Finding the biaxial strain in the (001) plane that gives Pd2Pt2Si3Ge (Pm) a target mean nearest-neighbour distance

At which biaxial strain in the (001) plane does the mean nearest-neighbour distance of Pd2Pt2Si3Ge (Pm) reach 2.433 Å, within 0.001 Å? Calculations with PET-MAD-S 1.6 in UPET 0.3.1 answer this. Calculations can only be carried out at the following settings: -2.4, -1.6, -0.8 and 0 %.

A first run is made at 0 %, and it gives 2.441 Å. The value so far is too high. Since stretching a crystal usually moves its atoms apart, the next setting to try is −1.6 %, which gives 2.433 Å. This is within the tolerance of the target, so the search ends here.